Which of the films that contain cadmium has the wanted ionisation energy

We look among 10 films that contain cadmium for one with an ionisation energy of 5.75 eV, within 0.03 eV. The ionisation energy is calculated with LDA in VASP, one candidate after another. Before these calculations, the structures were relaxed with a different method, r2SCAN.

As a starting point, earlier calculations supply the band gap of each candidate, summarised below.

| candidate | crystal structure | film | band gap (eV) |
|---|---|---|---|
| MgCdTe2(11-20) | P3m1 | 4.6 Å | 2.49 |
| CdHgTeSe(11-20) | P3m1 | 4.6 Å | 1.69 |
| Na4ZnCdS4(001) | I222 | 21.8 Å | 1.94 |
| Cd5Te4Se(100) | I-4m2 | 9.1 Å | 1.18 |
| CdTe(11-20) | wurtzite | 6.9 Å | 1.69 |
| CdPb4Te4S(11-20) | R3m | 8.8 Å | 0.94 |
| CdSnAs2(11-20) | R-3m | 4.0 Å | 1.17 |
| BeCd4Te3Se2(010) | Cm | 8.7 Å | 1.47 |
| Cd3Te2Se(010) | Imm2 | 20.2 Å | 0.72 |
| BeCdHgSe3(11-20) | P3m1 | 8.1 Å | 1.25 |

The search is guided by a trend seen in earlier results for films that contain cadmium, namely that those with a larger band gap mostly also have a higher ionisation energy. For Cd3Te2Se(010), the first candidate, the calculation yields 5.50 eV. Too low. Following the rule of thumb, we move to a larger band gap and calculate CdSnAs2(11-20) (1.17 eV), which gives 5.39 eV. Contrary to the rule of thumb, CdSnAs2(11-20) takes us further from the target. The band gap evidently does not decide the matter alone, and we continue. Since the value is too low, we choose CdHgTeSe(11-20), which has a larger band gap of 1.69 eV. The calculation yields 5.74 eV. The result agrees with the target within the tolerance, so the search ends with this crystal.